## The biaxial strain in the (111) plane that gives WS3 (ReO3 type) a chosen strain normal to the plane

Runs with rev-vdW-DF2 in CP2K search for the biaxial strain in the (111) plane that brings the strain normal to the plane of WS3 (ReO3 type) to 3.039 %, within 0.300 %. At -2.4, -1.2, +1.2 and +2.4 % a run is possible, and at no other setting.

Starting at +1.2 % yields -1.459 %. Current value: too low. It is known that a crystal that is stretched in a plane usually gets thinner across it. Accordingly, -2.4 % comes next and gives 2.980 %. Here the search ends, since the result is within the tolerance.